The task is to find the strain along [0001] under uniaxial stress at which TaWN2 (P3m1) has a Fermi velocity of 2.639 ×10⁵ m/s, to within 0.030 ×10⁵ m/s. The Fermi velocity is calculated with LDA in SIESTA. The available settings are -2, -1, 0, +1 and +2 %, and no other values can be run.

The search begins with a run at 0 %, which gives 2.913 ×10⁵ m/s. The value is above the target. With only one run, the direction is not yet known, so we try -2 % as well and obtain 3.162 ×10⁵ m/s. A straight line through the last two runs reaches the target at about +2.2 %. The nearest available setting is +2 %, which gives 2.634 ×10⁵ m/s. No more runs are needed, since this result is within the tolerance of the target.